### A crystal with a chosen entropy at 298 K among crystals of space group F-43m

Among 12 crystals of space group F-43m, we search for an entropy at 298 K of 30.89 J/(K·mol of atoms), with a tolerance of 0.50 J/(K·mol of atoms). The entropy at 298 K is calculated for one candidate after another, with PBEsol in VASP.

Earlier calculations give the volume per atom for each candidate. They are listed in the table below.

\begin{tabular}{lr}
\hline
candidate & volume per atom (Å³) \\
\hline
BaSrNbAlO6 & 12.117 \\
TaW2Mo & 16.002 \\
MgAgPdSn & 17.492 \\
Li2AgGe & 14.761 \\
Li2GaPd & 13.569 \\
Li2PdSb & 15.575 \\
TaNbW2 & 16.466 \\
LiZnPtSn & 15.637 \\
Li2PtSb & 15.455 \\
Li2AlPd & 13.750 \\
Li2InPd & 15.703 \\
MoTeS & 21.736 \\
\hline
\end{tabular}

Among crystals of space group F-43m, a larger volume per atom mostly goes with a higher entropy at 298 K. This is known from earlier results. It guided my choice.

The search begins with BaSrNbAlO6. Its entropy at 298 K is 20.14 J/(K·mol of atoms). That value is too low. We move to a larger volume per atom and take TaNbW2, whose volume per atom is 16.466 Å³. The result is 33.22 J/(K·mol of atoms). The last two results give a linear estimate of about 15.691 Å³ for the volume per atom. Among those left, Li2InPd is nearest, at 15.703 Å³. It gives 31.13 J/(K·mol of atoms). That matches the target of 30.89 J/(K·mol of atoms) within the tolerance. The search ends with this crystal.